Defect formation energy across indium vacancies and choice of a crystal with the wanted value

Here the question is which of 16 indium vacancies reaches a defect formation energy of 2.8 eV within 0.2 eV, answered by calculating one candidate at a time with MACE-MPA-0 in MACE.

Each candidate's outward shift of the neighbours has been obtained in earlier calculations. The values are summarised in the following table.

```
candidate,crystal structure,defect,mean outward shift of neighbours (Å)
GaIn3As4,P-43m,"In vacancy, cell of 31 atoms",-0.29
GaIn4P5,R3m,"In vacancy (site 2 of 4), cell of 29 atoms",-0.23
In3SbAsN,P3m1,"In vacancy (next to 1 As and 3 Sb), cell of 23 atoms",-0.49
GaIn2As3,Cm,"In vacancy (site 3 of 4), cell of 35 atoms",-0.33
YScInN3,P3m1,"In vacancy (site 2 of 2), cell of 35 atoms",0.14
ZnIn4CdO8,F-43m,"In vacancy, cell of 27 atoms",0.19
Al3InSb4,P-43m,"In vacancy, cell of 31 atoms",-0.33
Al2GaInO6,R3,"In vacancy, cell of 39 atoms",0.08
InN,wurtzite,"In vacancy, cell of 35 atoms",0.15
GaIn3P4,R3m,"In vacancy (site 2 of 3), cell of 31 atoms",-0.24
In4SbP3,P3m1,"In vacancy (site 3 of 4), cell of 31 atoms",-0.16
AlIn5As6,P3m1,"In vacancy (site 5 of 5), cell of 35 atoms",-0.34
AlGa2In3As6,P3m1,"In vacancy (site 3 of 3), cell of 35 atoms",-0.40
CsInO2,P6_3/mmc,"In vacancy, cell of 31 atoms",0.33
Al4InN5,R3m,"In vacancy, cell of 39 atoms",0.02
ScGaIn2N4,P3m1,"In vacancy (site 1 of 2), cell of 31 atoms",0.04
```

For indium vacancies, earlier results indicate that the defect formation energy is mostly higher where the outward shift of the neighbours is larger. This relation was used to choose candidates.

The first candidate is the In vacancy in CsInO2, with a calculated defect formation energy of 6.7 eV.

The value lies above the target. The search therefore moves to the In vacancy in In4SbP3, whose outward shift of the neighbours of -0.16 Å is smaller, and obtains 2.9 eV.

This matches 2.8 eV within the tolerance, and the search ends with this crystal.